Using the unnamed code with PBEsol, the substitution energy is calculated for candidates from 10 lead-doped crystals, one at a time, until one reaches 1.18 eV within 0.10 eV.

The candidates and their distance to the site's neighbours, as obtained in earlier calculations, are tabulated below.

| candidate | crystal structure | defect | mean distance to neighbours (Å) |
|---|---|---|---|
| AgInTe2 | I-42d | Pb-doped, cell of 32 atoms | 2.98 |
| MgSc | CsCl type | Pb-doped, cell of 32 atoms | 3.11 |
| CaSb2 | Cmcm | Pb-doped, cell of 24 atoms | 3.18 |
| In7As6P | R3 | Pb-doped, cell of 28 atoms | 2.76 |
| In2Si2O7 | C2/m | Pb-doped, cell of 33 atoms | 2.35 |
| Sc2Al2InN5 | R3m | Pb-doped, cell of 40 atoms | 2.32 |
| In4BSb3As2 | R3m | Pb-doped, cell of 30 atoms | 2.87 |
| TaAlCo2 | Heusler | Pb-doped, cell of 32 atoms | 2.65 |
| Ga5Pd | I4/mcm | Pb-doped, cell of 24 atoms | 2.68 |
| CsLiMoO4 | F-43m | Pb-doped, cell of 28 atoms | 2.31 |

The choice is guided by earlier results for lead-doped crystals, in which a larger distance to the site's neighbours usually accompanies a lower substitution energy.

1. Starting with Pb-doped MgSc gives a substitution energy of −1.26 eV.
2. The result lies below the target. The next choice, Pb-doped TaAlCo2, has a smaller distance to the site's neighbours of 2.65 Å and gives 2.85 eV.
3. A straight line through the two most recent results gives an estimated distance to the site's neighbours of 2.84 Å for the target. Pb-doped In4BSb3As2, whose distance to the site's neighbours of 2.87 Å is the nearest available, gives 0.87 eV.
4. Drawing a straight line through the two latest results gives a distance to the site's neighbours of about 2.84 Å. Pb-doped In7As6P, with 2.76 Å, is the nearest of those remaining and gives 1.20 eV.

This crystal is therefore the one being looked for.